Task: find the pressure at which Ti3V2CN4 (R3m) has a mean nearest-neighbour distance of 2.0712 Å ± 0.0010 Å, using PBEsol in VASP. Calculations are limited to the settings 0, 3, 6, 9 and 12 GPa.

Starting point: 12 GPa, giving 2.0474 Å. The value so far is too low. Since pressure usually brings the atoms closer together, the next setting is 6 GPa, which gives 2.0587 Å.

From a straight line through the last two points, the target lies at about -0.6 GPa. At 0 GPa, the nearest available setting, the run gives 2.0708 Å. That meets the target 2.0712 Å within the tolerance. Search complete after three runs.

All runs described above appear below in the order in which they were carried out.

| pressure (GPa) | mean nearest-neighbour distance (Å) |
|---|---|
| 12 | 2.0474 |
| 6 | 2.0587 |
| 0 | 2.0708 |